The target is a formation energy of -0.936 eV/atom with a tolerance of 0.090 eV/atom, among 13 crystals that contain magnesium. Calculations use LDA in SIESTA, one candidate at a time.

From earlier calculations, the candidates have the following mean nearest-neighbour distances:

| candidate | structure | mean nearest-neighbour distance (Å) |
|---|---|---|
| MgTiO3 | I4/mcm | 1.9689 |
| Mg3Se2S | Imm2 | 2.4841 |
| Mg2ZnCdS3O | Pm | 2.1695 |
| MgZn2CdSe4 | P3m1 | 2.4806 |
| MgScSe2I | I-4m2 | 2.6220 |
| MgPb2S3 | Pmn2_1 | 2.6738 |
| MgCdTe2 | P3m1 | 2.7804 |
| MgAg | P3m1 | 2.8443 |
| Mg2GeSe2O2 | Cm | 2.0097 |
| Mg4SiSnO8 | P3m1 | 1.8569 |
| MgSnPb4Se4S2 | P2/m | 2.8761 |
| MgZrNi2Sb2 | R3m | 2.5614 |
| Li2MgO2 | P-3m1 | 1.9357 |

The choice follows a trend from earlier results for crystals that contain magnesium: where the mean nearest-neighbour distance is larger, the formation energy is mostly higher as well.

The search starts with MgSnPb4Se4S2, which yields -0.711 eV/atom.

The last result is above the target, so MgAg follows, whose mean nearest-neighbour distance of 2.8443 Å is smaller. It yields -0.078 eV/atom.

MgAg goes against the rule of thumb, since its result lies further from the target. The mean nearest-neighbour distance alone does not decide the outcome. Since the value exceeds the target, we pick Mg3Se2S, with a smaller mean nearest-neighbour distance of 2.4841 Å. Its result is -1.348 eV/atom.

By a linear estimate, the target corresponds to a mean nearest-neighbour distance of about 2.6010 Å. The next candidate is MgScSe2I, nearest at 2.6220 Å, which gives -1.378 eV/atom.

The result for MgScSe2I moved away from the target, against the rule of thumb, so the mean nearest-neighbour distance is not all that counts. The search continues. Since the value falls short of the target, we pick MgCdTe2, with a larger mean nearest-neighbour distance of 2.7804 Å. Its result is -0.563 eV/atom.

A straight line through the two latest results reaches the target at a mean nearest-neighbour distance near 2.7079 Å. MgPb2S3 has the closest mean nearest-neighbour distance of the remaining crystals, 2.6738 Å, and yields -0.959 eV/atom.

This crystal is the one that was looked for, so the search ends after six runs.